## Screening crystals that contain arsenic for band gap

Exercise: which of 10 crystals that contain arsenic has a band gap of 1.974 eV, within 0.080 eV? The band gap is calculated one candidate at a time with HSE12 in VASP 6.6.1. All structures had been relaxed with r2SCAN before these calculations were made. For all candidates, the mean atomic mass is available beforehand:

| candidate | structure | mean atomic mass (u) |
|---|---|---|
| Ga4In2Sb3As3 | P3m1 | 91.55 |
| InAs | rock salt | 94.87 |
| Al2Ga4Sb3As3 | P3m1 | 76.91 |
| BaBe2As2 | I4/mmm | 61.04 |
| Bi3As5Te6 | Pm | 126.22 |
| B3AsP2 | P3m1 | 28.22 |
| CdSnAsP | I2_12_12_1 | 84.25 |
| NaLi2As | Heusler | 27.95 |
| B3Sb2As | P3m1 | 58.48 |
| ZnSnAsP | I2_12_12_1 | 72.50 |

In earlier results for crystals that contain arsenic, crystals with a higher mean atomic mass mostly have a smaller band gap. This rule, which applies to crystals that contain arsenic, directs the search. The first run concerns B3Sb2As and gives 1.498 eV. The result is below target, so a lower mean atomic mass is called for. B3AsP2 has 28.22 u and comes out at 2.023 eV. The search therefore ends with this crystal.